Adjusting strain along [0001] under uniaxial stress to reach a chosen density in WSiGe (P3_212)

Which strain along [0001] under uniaxial stress brings the density of WSiGe (P3_212) to 11.237 g/cm³, within 0.006 g/cm³? Calculations with PBEsol, done in the unnamed plane-wave code, settle this. Only the settings -1.5, -0.75, 0, +0.75 and +1.5 % can be computed.

At 0 %, the first run gives 11.174 g/cm³. The value so far is too low. Since stretching a crystal usually lowers its density, the next setting is -0.75 %. It gives 11.205 g/cm³. The last two runs define a straight line. It meets the target near -1.52 %. The closest setting is -1.5 %, which gives 11.235 g/cm³. The setting -1.5 % gives 11.235 g/cm³, which meets the target. The search used three runs.